### Pressure needed for a chosen band gap in SnO2 (rutile)

This search uses r2SCAN in the unnamed code to find out at which pressure the band gap of SnO2 (rutile) comes to 4.09 eV, within 0.10 eV. Runs can be done only at -2, -1, 0, 1.8, 4.2, 9, 18, 30, 45 and 60 GPa, and at no other settings.

The search opens with a run at 30 GPa. The result is 3.12 eV. This is too low, and the right direction is not yet known. At 18 GPa, the second run gives 2.63 eV.

Drawing a straight line through the last two results puts the target near 53.8 GPa. We run the nearest available setting, 60 GPa, and get 4.14 eV. That falls within tolerance, which finishes the search in three runs.